### Volume per atom of MgSiO3 (C2/c) as a function of strain along [001] under uniaxial stress

Which strain along [001] under uniaxial stress brings the volume per atom of MgSiO3 (C2/c) to 10.877 Å³? We accept results within 0.010 Å³. Each run is done with UPET at the PET-MAD-S 1.6 level. Runs are only possible at -2, -1, 0, +1 and +2 %.

The first run, at 0 %, gives 10.762 Å³. So far the result is too low. From physics, stretching a crystal usually gives it more volume. The next setting is chosen on the side this points to. +1 % gives 10.817 Å³. The last two runs suggest, by a straight line, a setting of about +2.1 %. The closest we can use is +2 %. It gives 10.873 Å³. That is within the tolerance of the target. The search ends here.